Runs with PBE+D3(BJ) in VASP are used to find the biaxial strain in the (11-20) plane at which the minimum direct gap of MoS2 (P6_3/mmc) equals 1.723 eV within 0.006 eV. Calculations are available only at the following settings: -1, 0, +1 and +2 %.

We start at +2 % and obtain 1.650 eV.
Starting at an extreme setting gave a value below the target. The remaining candidates therefore all lie on one side, and +1 % is tried next. The result is 1.677 eV.
A straight line through the last two runs reaches the target at about -0.7 %. The nearest available setting is -1 %, which gives 1.735 eV.
The results at -1 % and +1 % enclose the target. A run at 0 % gives 1.707 eV.
Between the neighbouring settings -1 % and 0 % the result passes the target value of 1.723 eV, but neither lies within the tolerance. The best available setting is -1 %, which gives 1.735 eV. Interpolating linearly puts the target at about -0.6 %.